Our goal is an effective hole mass of 0.38 mₑ, within 0.03 mₑ, among 10 crystals that contain aluminium. We compute the effective hole mass of one candidate after another with PBEsol in VASP. We already know the band gap of each candidate from previous calculations. The values are as follows.

\begin{tabular}{lr}
\hline
candidate & band gap (eV) \\
\hline
AlB5O (C2/m) & 0.60 \\
Al6GaP7 (Cm) & 1.45 \\
YSc3Al3In2N9 (P31m) & 1.53 \\
ZnAl4As4S (R3m) & 1.28 \\
ScAlO3 (R-3c) & 3.96 \\
Sc3AlN4 (P-43m) & 2.45 \\
Al4SbAs2P (Cm) & 0.78 \\
Al2InP3 (Cm) & 1.70 \\
Al2Ga5InAs8 (Pm) & 0.46 \\
Al4GaAs2P3 (R3m) & 0.97 \\
\hline
\end{tabular}

Earlier results for crystals that contain aluminium show that those with a larger band gap mostly have a larger effective hole mass. We use this to guide the choice.

We start with Al2Ga5InAs8, whose effective hole mass comes out at 0.11 mₑ. The result falls short, so we pick Al4GaAs2P3, whose band gap is larger at 0.97 eV. We obtain 0.26 mₑ. Joining the last two results with a straight line, we expect the target near a band gap of 1.38 eV. The nearest candidate left is Al6GaP7, with 1.45 eV. It yields 0.32 mₑ. Linear estimate: a band gap of about 1.93 eV. Among the remaining crystals, Al2InP3 (1.70 eV) comes nearest, and its result is 0.37 mₑ. That value matches the target, 0.38 mₑ, and the search ends after four runs.